At which pressure does the volume per atom of Cs2NaInI6 (P4/mmm) reach 41.981 Å³, within 0.200 Å³? We answer this with calculations using PBEsol in VASP. The runs are limited to 0, 0.5, 1 and 1.5 GPa.

The first setting tried is 0 GPa. It yields 43.398 Å³. Our value is too high. It is known that pressure lowers the volume per atom. This points to 1 GPa as the next setting. With 1 GPa, the value is 40.788 Å³. A linear estimate from the last two runs points to about 0.54 GPa. We take the nearest setting, 0.5 GPa. The result is 41.960 Å³. The result agrees with 41.981 Å³ within the tolerance. The search ends after three runs.